The question was at which strain along [100] under uniaxial stress WMo3S8 (Imm2) would have a transverse strain of 0.262 %, to within 0.030 %. Calculations with PET-OMat-S+D3(BJ) in UPET 0.3.1 were used to answer it. The only settings at which runs could be carried out were -1.5, -0.75, +0.75 and +1.5 %.

I started at +0.75 %, which gave −0.151 %. At this point the value was too low. From physics, a crystal that is stretched in one direction usually shrinks across it. Following this, −1.5 % was run next and gave 0.276 %. This met the target of 0.262 % within the tolerance, so the search was complete.